Task: find the pressure at which SiO2 (P3_121) has a lattice parameter c of 5.3124 Å (tolerance 0.0100 Å). Method: PBEsol, in VASP 6.6.1. Given: calculations can be carried out at 0, 2, 4 and 8 GPa and at no intermediate or further setting.

First run, at 0 GPa: 5.4527 Å. Result so far: too high. Known relation: pressure usually shortens the lattice parameters. Next setting accordingly: 4 GPa. Value: 5.3183 Å. This is close enough to the target, and the search ends here after two runs.